For Nb2BiSbS4 (P-3m1), we look for the biaxial strain in the (0001) plane at which the strain normal to the plane comes to -0.166 %, allowing a deviation of 0.030 %. Each run uses PBE in CP2K 2026.2. Calculations are available only at the following settings: -1, -0.5, +0.5 and +1 %.

At -1 %, the first result is 0.317 %. Recall that a crystal that is stretched in a plane usually gets thinner across it. The value so far being too high, the next run takes +0.5 %, and the result is -0.157 %. We have reached the target of -0.166 % within the tolerance, so we stop.